For W2MoSe3S3 (single layer), I searched for the share of S replaced by Te that brings the band gap to 1.46 eV ± 0.02 eV. All runs used r2SCAN in VASP 6.6.1. Calculations can be carried out at 0, 33.3, 66.7 and 100 % and at no other setting.

At 0 %, the first result was 1.72 eV. I started at the end of the available range and got a value that was too high. That leaves only the settings on one side, and I continued with 66.7 %, which gave 1.46 eV. The result lies within the tolerance of the target, so no further runs are needed.